We determine the strain along [1-100] under uniaxial stress at which LaScAlBiO6 (R3) attains a minimum direct gap of 2.64 eV to within 0.01 eV, using PBE in SIESTA. Calculations are available only at -3.6, -2.4, -1.2 and 0 %.

At 0 %, the initial calculation yields 2.57 eV.
The first run used a setting at one end of the available range and gave a value below the target, so only settings on one side remain. The next run, at -1.2 %, gives 2.61 eV.
Linear estimation from the two latest runs gives about -2.1 %. The nearest available setting is -2.4 %, which returns 2.64 eV.
The result is close enough to the target of 2.64 eV, so no further runs are needed.